The task is to find, among 16 crystals that contain indium, a crystal with a band gap of 2.438 eV within 0.100 eV. We calculate one candidate after another with B3LYP, using VASP 6.6.1. The crystal structures come from an earlier relaxation with PBEsol.

The table below lists the known mean atomic mass of each candidate.

<table>
<tr><th>candidate</th><th>structure</th><th>mean atomic mass (u)</th></tr>
<tr><td>AlGaIn2N4</td><td>R3m</td><td>48</td></tr>
<tr><td>AlGaInSb3</td><td>Imm2</td><td>96</td></tr>
<tr><td>ZnIn2Te4</td><td>I-4</td><td>115</td></tr>
<tr><td>Ga2InCu3O6</td><td>C2/m</td><td>45</td></tr>
<tr><td>ScZnInO4</td><td>R3m</td><td>41</td></tr>
<tr><td>AlIn2P3</td><td>P3m1</td><td>58</td></tr>
<tr><td>In2SbP</td><td>P-4m2</td><td>96</td></tr>
<tr><td>InAlN2</td><td>P3m1</td><td>42</td></tr>
<tr><td>ScGaInN3</td><td>P3m1</td><td>45</td></tr>
<tr><td>Al3Ga2InAs6</td><td>Cm</td><td>65</td></tr>
<tr><td>ScAlIn2O6</td><td>P-6m2</td><td>40</td></tr>
<tr><td>AlGa2In3P6</td><td>P31m</td><td>58</td></tr>
<tr><td>YAlIn2O6</td><td>R3</td><td>44</td></tr>
<tr><td>GaInO3</td><td>Cm</td><td>47</td></tr>
<tr><td>YScInN3</td><td>P3m1</td><td>48</td></tr>
<tr><td>LuSc2InN4</td><td>P2/m</td><td>54</td></tr>
</table>

Among crystals that contain indium, a higher mean atomic mass mostly goes with a smaller band gap, according to earlier results. This guides which candidate I pick next.

Our first calculation treats AlGaIn2N4 and gives a band gap of 1.803 eV. Because the result is too low, we move to a lower mean atomic mass and choose ScAlIn2O6 (40 u). Its result is 4.252 eV. This is above the target, so we pick a crystal with a higher mean atomic mass next: Ga2InCu3O6, with a mean atomic mass of 45 u. It gives 2.522 eV. This matches 2.438 eV within the tolerance, so the search ends here after three runs.